At which biaxial strain in the (0001) plane does CdSe (wurtzite) have a mean nearest-neighbour distance of 2.624 Å, to within 0.001 Å? Calculations with PBEsol in GPAW are used to answer this. We can run the calculations at -1.5, -1, -0.5 and 0 %, and at no other settings.

The first run, at 0 %, gives 2.629 Å.

The value so far is too high. Because stretching a crystal usually moves its atoms apart, the next run uses -0.5 %, which gives 2.624 Å. Being within the tolerance, this result concludes the search.